This search looked for the biaxial strain in the (11-20) plane that brought the density of Mg4Ta2O9 (P-3c1) to 5.79 g/cm³, within 0.01 g/cm³, using SevenNet-0 calculations in SevenNet. The settings open to the runs were limited to 0, +1, +2 and +3 %.

The first run, at 0 %, gave 5.99 g/cm³. The last value was too high. The next setting, +2 %, was taken from the side indicated by the fact that stretching a crystal usually lowers its density, and the run gave 5.85 g/cm³.

A straight line through the last two runs reached the target at about +2.9 %. The nearest available setting was +3 %, which gave 5.79 g/cm³. That value was close enough to 5.79 g/cm³, and the search stopped there, having taken three runs.